Which of 11 crystals that contain strontium has a formation energy of -2.4372 eV/atom, to within 0.0900 eV/atom? We calculate the formation energy with LDA in SIESTA, one candidate at a time.

For every candidate the mean atomic mass is known beforehand, and we list it below.

\begin{tabular}{lr}
\hline
candidate & mean atomic mass (u) \\
\hline
Sr2InPO6 (Fm-3m) & 42 \\
RbSrLi2Se4 (I4mm) & 63 \\
SrGa2Au3 (P6/mmm) & 136 \\
SrSn2PbO6 (P4/mmm) & 63 \\
SrCaZr2O6 (P4/mmm) & 41 \\
Sr2NbRuO6 (P4/mbm) & 47 \\
SrHfO3 (I4/mcm) & 63 \\
Sr2NbRuO6 (P4/mcc) & 47 \\
SrCaO2 (P-6m2) & 40 \\
SrLi2Nb2O7 (I4/mmm) & 33 \\
Sr2RuSnO6 (C2/m) & 49 \\
\hline
\end{tabular}

To choose the next candidate, we use a trend seen in earlier results for crystals that contain strontium: where the mean atomic mass is higher, the formation energy is mostly higher as well.

The search opens with SrSn2PbO6. Its formation energy is -2.1753 eV/atom.

The value lies above the target. Moving to a lower mean atomic mass, we calculate Sr2RuSnO6, whose mean atomic mass is 49 u, and get -2.4106 eV/atom.

The search is finished, since this crystal comes close enough to -2.4372 eV/atom. It took two runs.